The aim was to find the pressure that brings the lattice parameter c of FeAs2 (Pnnm) to 2.8256 Å, within 0.0070 Å. I calculated it with rev-vdW-DF2 in CP2K. I can only run the calculation at the following settings: 0, 5, 10 and 20 GPa.

A first calculation at 0 GPa gives 2.9007 Å. The current value is too high. From physics, pressure usually shortens the lattice parameters. The next setting is therefore 10 GPa, and there the value is 2.8216 Å. The result meets the target of 2.8256 Å within the tolerance, so the search ends after two runs.